The question is which of 15 crystals of space group Pm has a formation energy of -0.30 eV/atom, within 0.03 eV/atom. The formation energy is calculated with PBE+D3(BJ) in GPAW 26.7.0, one candidate at a time. For all candidates, the mean atomic mass is available beforehand:

| candidate | mean atomic mass (u) |
|---|---|
| NbW3Se4S4 | 91 |
| ScNbP2Br2 | 60 |
| Bi2Sb2TeSe5 | 118 |
| In3SbTe3Se3 | 109 |
| Al2In2Te3Se3 | 90 |
| Mo4TeSeS6 | 65 |
| Re3MoSe3S5 | 88 |
| W4SeS7 | 87 |
| V2W2SeS7 | 64 |
| Zr2WMoS8 | 60 |
| Zr4Se3S5 | 64 |
| Ta4Se5S3 | 101 |
| Al2Ga2In4Se5S3 | 71 |
| Re2W2TeSe7 | 118 |
| Mo4Te3Se2S3 | 85 |

The choice is guided by earlier results for crystals of space group Pm: in these, a higher mean atomic mass mostly comes with a higher formation energy.

Calculation starts with V2W2SeS7, whose formation energy comes out at -0.93 eV/atom. Since the result falls short of the target, the next choice is In3SbTe3Se3, whose mean atomic mass of 109 u is higher. It yields -0.31 eV/atom. This is the crystal sought, and the search ends.